At what biaxial strain in the (001) plane does the density of YInN2 (P4/nmm) come to 7.02 g/cm³, within 0.01 g/cm³? Calculations with PBEsol in VASP 6.6.1 will settle this. It is worth stating the constraint explicitly: the only settings available for runs are -0.75, 0, +0.75 and +1.5 %.

Starting at 0 %, we find 7.14 g/cm³.

The value so far is too high. Since stretching a crystal usually lowers its density, the next setting should lie on the side this indicates, and so we take +0.75 %, which gives 7.07 g/cm³.

From a linear estimate based on the last two runs, the target should lie near +1.29 %. The run at +1.5 %, as close as the settings allow, gives 7.00 g/cm³.

So the search stops short. The results for +0.75 % and +1.5 %, which are adjacent settings, bracket the target of 7.02 g/cm³, but neither is close enough. Of the two, +1.5 % comes nearer, at 7.00 g/cm³. Drawing a straight line between them, the target would be reached at about +1.29 %.